# Crystals that contain silicon: screening for a target minimum direct gap

Target for this search: a minimum direct gap of 6.43 eV, within 0.20 eV, among 9 crystals that contain silicon. The candidates are calculated one by one with r2SCAN in VASP 6.6.1. Prior to these calculations, all structures had been relaxed using PBEsol. The mean atomic mass of each candidate, known beforehand, is given in the table below.

```
candidate  structure  mean atomic mass (u)
SiO2          rutile                    20
SiC2O6          C222                    16
Na2SiO3       Cmc2_1                    20
ZrSi3O8         Cmmm                    25
Si2Sb2O       Cmc2_1                    63
Ti3Si3N8          Pm                    24
ZrSi2O6         C222                    27
HfSi5C6         P3m1                    33
TiSi2O6           C2                    22
```

In earlier work on crystals that contain silicon, crystals with a higher mean atomic mass have mostly shown a smaller minimum direct gap. The next candidate is chosen with this in mind. Starting with ZrSi3O8, the result was 3.53 eV. The value lies below the target. The next calculation was for SiC2O6, which has a lower mean atomic mass (16 u), and the result was 7.38 eV. Too high. Following the rule of thumb, SiO2 was chosen next for its higher mean atomic mass of 20 u, and it gave 6.31 eV. This identifies the crystal in question, and no further candidates were examined.